The search looks among 12 films that contain vanadium for one with a surface energy of 1.168 J/m², within 0.070 J/m². Each candidate is calculated in turn with PBE in VASP. The following table shows the mean nearest-neighbour distance for each candidate, taken from earlier calculations.

```
candidate	crystal structure	film	mean nearest-neighbour distance (Å)
VSi2(0001)	P6_422	6.4 Å	2.492
VAlCoCu(110)	P4mm	5.9 Å	2.400
VPt4Mo(100)	C2/m	8.4 Å	2.696
VAlC2(11-20)	P3m1	5.1 Å	1.877
VCo2Sn(110)	Heusler	6.4 Å	2.517
VPt2(001)	Immm	12.6 Å	2.700
VN(10-10)	NiAs type	9.5 Å	2.021
TaV(100)	Cmmm	4.8 Å	2.581
GdVO4(110)	I4_1/amd	10.3 Å	1.823
VNiF(11-20)	R3m	5.2 Å	2.093
BiVO4(110)	I4_1/amd	10.5 Å	1.821
VNi2(001)	Immm	11.4 Å	2.509
```

In films that contain vanadium, the mean nearest-neighbour distance and the surface energy mostly rise together, as earlier results show. Those with a larger mean nearest-neighbour distance thus tend to have a higher surface energy. This guided the search. VAlCoCu(110) is calculated first. Its surface energy comes out as 1.798 J/m². This lies above the target. A smaller mean nearest-neighbour distance is needed. VNiF(11-20) has 2.093 Å and gives 1.168 J/m². This crystal is therefore the one sought.